### Crystals of space group P4/mmm: search by mean nearest-neighbour distance

This section searches 12 crystals of space group P4/mmm for a mean nearest-neighbour distance of 2.552 Å within 0.020 Å, calculating one candidate after another with optB86b-vdW in VASP. The mean atomic mass of each candidate is already known and is listed below.

| candidate | mean atomic mass (u) |
|---|---|
| Al2CuRh3 | 71.04 |
| TlCoF3 | 64.06 |
| Al2Ni3Cu | 48.93 |
| SrNb2PbO6 | 57.66 |
| TiTaC2 | 63.21 |
| Ni5SiAs | 56.64 |
| TiWN2 | 64.93 |
| ScSb2S4I | 67.95 |
| Co2NiSn | 73.82 |
| TiCrN2 | 31.97 |
| TiMoN2 | 42.96 |
| InNiCu2 | 75.15 |

Earlier results for crystals of space group P4/mmm show that those with a higher mean atomic mass mostly have a larger mean nearest-neighbour distance. This guides the choice of the next candidate.

The first run, on TiWN2, yields 2.141 Å.

Too low. Next: InNiCu2, with a higher mean atomic mass (75.15 u). Result: 2.632 Å.

A straight line through the last two results puts the target at a mean atomic mass of about 73.48 u. Of the crystals left, Co2NiSn comes nearest, with 73.82 u, and gives 2.607 Å.

The value is above the target, which calls for a lower mean atomic mass. Al2CuRh3, at 71.04 u, gives 2.551 Å.

This is the crystal sought. The search is complete after four runs.